Crystals of four elements screened by formation energy

The aim is to find, among 11 crystals of four elements, one with a formation energy of -3.18 eV/atom, within 0.07 eV/atom. Candidates are calculated one after another with PBE in the unnamed plane-wave code. The table below gives the mean atomic mass of each candidate, known in advance.

| candidate | structure | mean atomic mass (u) |
|---|---|---|
| Al3Cu4AgPt2 | Cm | 83 |
| SrCaRuO4 | I4mm | 42 |
| Ca2ScTaO6 | I4/m | 40 |
| Na4MnTe2Cl2 | I4/mmm | 53 |
| Na4Zn4AsP3 | P-43m | 43 |
| Ca2RuSnO6 | P4/mmm | 40 |
| TaWSi2Ge2 | Amm2 | 94 |
| Zr4NiPd3Sn4 | P-43m | 101 |
| ZnCdGeO4 | Pmma | 45 |
| TiZn2AuPd4 | R-3m | 100 |
| Sc2GaInN4 | P3m1 | 41 |

Among crystals of four elements, a higher mean atomic mass mostly goes with a higher formation energy, according to earlier results. The search uses this as a guide. First comes ZnCdGeO4, with a formation energy of -1.34 eV/atom. The value lies above the target, so the next candidate needs a lower mean atomic mass. Ca2ScTaO6, with 40 u, gives -3.16 eV/atom. This crystal meets the target, which ends the search after two runs.